At which strain along [100] under uniaxial stress does the density of Nb2Cr2CN (P4mm) reach 7.72 g/cm³, within 0.01 g/cm³? We answered this with calculations using PBE in CP2K. The available runs are restricted to -3, -1.5, 0, +1.5 and +3 %, and intermediate settings were not computed.

Starting at +3 %, we obtain 7.57 g/cm³. It is known that stretching a crystal usually lowers its density. As the value so far is too low, the search turned to +1.5 %, where the result was 7.62 g/cm³. From a straight line through the two latest points, the target should lie at about −1.5 %. The closest setting, −1.5 %, gives 7.72 g/cm³. That is close enough to the target, 7.72 g/cm³, and the search stops here after three runs.